At what strain along [010] under uniaxial stress does SiGe4Sn3 (Cm) reach a volume per atom of 26.49 Å³, within 0.01 Å³? To find out, I run calculations with PBEsol in GPAW. For reference, the settings that can be run are -2.25, -1.5, -0.75 and 0 %. Values in between cannot be computed directly.

I start at 0 %, which gives 26.76 Å³. So far the result is too high. It is known that stretching a crystal usually gives it more volume. That points to -1.5 % as the next setting, and it gives 26.58 Å³. A linear estimate from the last two points puts the target near -2.25 %. I run at -2.25 %, the closest setting, and get 26.49 Å³. The target of 26.49 Å³ is now met within the tolerance, so the search ends after three runs.

For reference, here are all of these runs in the order they were carried out.

| strain (%) | volume per atom (Å³) |
|---|---|
| 0 | 26.76 |
| -1.5 | 26.58 |
| -2.25 | 26.49 |